## Targeting a prescribed density of Co3NiSi8 (Cmmm) via the biaxial strain in the (010) plane

At which biaxial strain in the (010) plane does Co3NiSi8 (Cmmm) attain a density of 4.854 g/cm³ (tolerance 0.006 g/cm³)? This is addressed with PBE calculations performed in VASP 6.6.1. Calculations are available only at the following settings: -1, 0, +1 and +2 %.

The first run, at 0 %, gives 4.939 g/cm³. The current value is too high. Since stretching a crystal usually lowers its density, the next run uses +2 % and gives 4.857 g/cm³. The target of 4.854 g/cm³ is thus reached within tolerance after two runs.